**Reaching a target volume per atom for WSeS (R3m) by adjusting the biaxial strain in the (0001) plane**

We want the volume per atom of WSeS (R3m) to equal 17.955 Å³, within 0.030 Å³. The setting we vary is the biaxial strain in the (0001) plane. Each run is a GFN1-xTB calculation in tblite. Only the following settings can be chosen for a run: -0.75, 0, +0.75 and +1.5 %.

Our starting point is -0.75 %. There the calculation gives 17.312 Å³.

The current value is too low. Here the physics helps, since stretching a crystal usually gives it more volume. The next setting is therefore 0 %. It gives 17.534 Å³.

From the last two runs, a linear estimate gives about +1.42 %. The nearest available setting is +1.5 %. It yields 17.966 Å³.

The result is close enough to the target of 17.955 Å³. We can stop the search now.